The task is to find, among 10 crystals of two elements, a crystal whose band gap lies within 0.200 eV of 5.306 eV. Candidates are calculated one after the other with mBJ in VASP 6.6.1. The crystal structures had been relaxed with PBEsol before these calculations.

The mean atomic mass of each candidate is already known and is listed below.

| candidate | mean atomic mass (u) |
|---|---|
| Li2S (antifluorite) | 15 |
| SiGe5 (P3m1) | 65 |
| CsAu (CsCl type) | 165 |
| ZrO2 (I4_1/amd) | 41 |
| Ta3N5 (Cmcm) | 77 |
| Cs2O (R-3m) | 94 |
| SbO2 (C2/c) | 51 |
| Si3N4 (Fd-3m) | 20 |
| ZnS (R3m) | 49 |
| Sc2O3 (R-3c) | 28 |

Since earlier results for crystals of two elements show that those with a higher mean atomic mass mostly have a smaller band gap, the mean atomic mass of each candidate offered a guide to where its band gap would lie.

Starting with Cs2O, the calculation gives 2.886 eV.

This is below the target, and Sc2O3 is chosen next for its lower mean atomic mass of 28 u. It yields 5.438 eV.

The crystal therefore meets the condition, and no further candidates need to be checked.